Finding a crystal with a given effective hole mass among crystals that contain zinc

Using GLLB-SC in GPAW 26.7.0, we calculate the effective hole mass of 10 crystals that contain zinc one at a time until we find one that reaches 0.35 mₑ within 0.01 mₑ. The starting point for these calculations was a set of structures already relaxed with PBEsol.

From earlier calculations we already know the band gap of each candidate, as listed in the following table.

\begin{tabular}{lrr}
\hline
candidate & structure & band gap (eV) \\
\hline
ZnBeTeSe & P3m1 & 2.32 \\
ZnHgSeS & P3m1 & 1.02 \\
ZnCd3Te4 & P3m1 & 1.44 \\
Mg3Zn2CdTe6 & P31m & 2.30 \\
ZnSnP2 & I-42d & 1.67 \\
Zn2BeHgTe4 & C2 & 1.67 \\
Zn3Cd3SeS5 & P3m1 & 2.39 \\
ZnCd4Se2S3 & Imm2 & 1.78 \\
Mg2ZnO3 & I4/mmm & 4.51 \\
ZnCd3Se3S & Cm & 1.58 \\
\hline
\end{tabular}

Among crystals that contain zinc, a larger band gap has mostly gone together with a larger effective hole mass in earlier results. We use this trend to decide which candidate to try next.

We start with ZnCd3Se3S, whose effective hole mass comes out as 0.33 mₑ.

To raise the result, a candidate with a larger band gap is selected: ZnSnP2 (1.67 eV), giving 0.19 mₑ.

Contrary to the rule of thumb, ZnSnP2 took us further from the target, which shows that the band gap does not decide everything. The search goes on. Since the value is too low, the search turns to a larger band gap, choosing Zn3Cd3SeS5 (2.39 eV). It gives 0.44 mₑ.

A linear estimate from the last two results places the target near a band gap of 2.13 eV. Among those left, Mg3Zn2CdTe6 comes closest with 2.30 eV, and the calculation gives 0.35 mₑ.

For Mg3Zn2CdTe6 we obtain 0.35 mₑ, which meets the target of 0.35 mₑ, and we stop after four runs.